Target minimum direct gap: a search over crystals that contain phosphorus

Which of 14 crystals that contain phosphorus has a minimum direct gap of 1.24 eV, within 0.04 eV? The minimum direct gap is calculated one candidate at a time with WC in FLEUR. The crystal structures were relaxed beforehand with r2SCAN. The mean atomic mass of each candidate is already known. It is listed below.

| candidate | structure | mean atomic mass (u) |
|---|---|---|
| BP | zinc blende | 20.9 |
| Lu2BeP2S | P-6m2 | 75.5 |
| AlGa2P3 | P3m1 | 43.2 |
| Ba2AuP | Heusler | 125.7 |
| ZnGeP2 | I-42d | 50.0 |
| Al4As3P | Amm2 | 45.5 |
| Sr2AuP | Heusler | 100.8 |
| MgGeP2 | I-42d | 39.7 |
| NbFeP | half-Heusler | 59.9 |
| Al4GaAsP4 | R3m | 37.6 |
| AlInAsP | R3m | 61.9 |
| GaIn3P4 | Cm | 67.3 |
| Ba2TlPCl2 | P-6m2 | 96.8 |
| K3P | Fm-3m | 37.1 |

For crystals that contain phosphorus, a higher mean atomic mass mostly goes with a smaller minimum direct gap. The choice of candidate follows this.

First candidate: AlInAsP. Result: 0.65 eV. The value is below the target, so we pick a lower mean atomic mass. Al4GaAsP4 has 37.6 u and gives 1.74 eV. Linear estimate: a mean atomic mass of about 48.7 u. Nearest candidate left: ZnGeP2, with 50.0 u. Result: 1.27 eV. This crystal matches the target. No further candidates are needed.